# Searching crystals that contain silicon for a given density

A crystal is sought among 14 crystals that contain silicon whose density lies within 0.200 g/cm³ of 6.090 g/cm³. The candidates are calculated in turn with SevenNet-l3i5, run in SevenNet. The mean atomic mass of each candidate is known beforehand. The values are:

```
candidate     structure  mean atomic mass (u)
Co2Ni2RuSi10       R-3m                    41
La2MnCoSi2        P-4m2                    75
ZnCrSi               C2                    48
ZrHf2TaSi8         C222                    71
Ni3RuSi4             Pm                    49
CoPtSi2Ge2         R-3m                    76
MnCrSi2            P2_1                    41
Mg2SiGeO6          C2/m                    25
SiGe6O8          P6_3mc                    39
Zn2SiO4            Pbam                    32
Ba3SrSi8           Cmmm                    60
Sc2HfSiO7            Cm                    37
NiSiGe         P6_3/mmc                    53
Ni3PtSiPb          P3m1                   101
```

Earlier results for crystals that contain silicon show that those with a higher mean atomic mass mostly have a higher density. This guides the choice of candidates. We start with Mg2SiGeO6, which gives 4.581 g/cm³. Since the value falls short of the target, we turn to a crystal with a higher mean atomic mass, Co2Ni2RuSi10 (41 u). Its result is 5.086 g/cm³. The result is below the target. The next candidate should have a higher mean atomic mass, and NiSiGe (mean atomic mass 53 u) gives 6.328 g/cm³. A straight line through the last two results puts the target at a mean atomic mass of about 51 u. Of the remaining candidates, Ni3RuSi4 comes nearest (49 u) and gives 6.383 g/cm³. The result for Ni3RuSi4 does not follow the rule of thumb, since it is further from the target. The mean atomic mass is only part of the picture, and the search goes on. Since the value exceeds the target, we turn to a crystal with a lower mean atomic mass, ZnCrSi (48 u). Its result is 6.089 g/cm³. Since this value is within the tolerance of the target, the crystal is the one sought, found after five runs.